This search varies the biaxial strain in the (100) plane for MgGeP2 (I-42d). The target is a volume per atom of 21.66 Å³, give or take 0.04 Å³. The calculations use LDA in CP2K. We can run at -2, -1, 0, +1 and +2 %. No other settings are possible.

A run at 0 % comes first. It gives 21.45 Å³. So far the result is too low. Since stretching a crystal usually gives it more volume, the next run uses +1 %. The result is 21.67 Å³. This is close enough to the target of 21.66 Å³. The search is complete. By interpolation, the value would be exactly 21.66 Å³ at about +0.95 %.